Among 10 crystals with the cubic perovskite structure, the one with a density of 9.0 g/cm³, within 0.2 g/cm³, was sought. The density was calculated for one candidate at a time with PBEsol+U in VASP 6.6.1.

The candidates are listed below together with their known mean atomic mass.

| candidate | mean atomic mass (u) |
|---|---|
| CsMgF3 | 43 |
| LuVO3 | 55 |
| CsZnF3 | 51 |
| CaTiO3 | 27 |
| LaVO3 | 48 |
| SrTiO3 | 37 |
| BaTiO3 | 47 |
| CrPbO3 | 61 |
| MoPbO3 | 70 |
| PbTiO3 | 61 |

In the search, use was made of the tendency, seen in earlier results for crystals with the cubic perovskite structure, of a higher mean atomic mass to go mostly with a higher density.

A value of 3.9 g/cm³ was obtained for the first candidate, CaTiO3.

A crystal with a higher mean atomic mass was needed after this low value, and CrPbO3, at 61 u, was calculated, giving 8.9 g/cm³.

This crystal was therefore identified as the one sought, after two runs.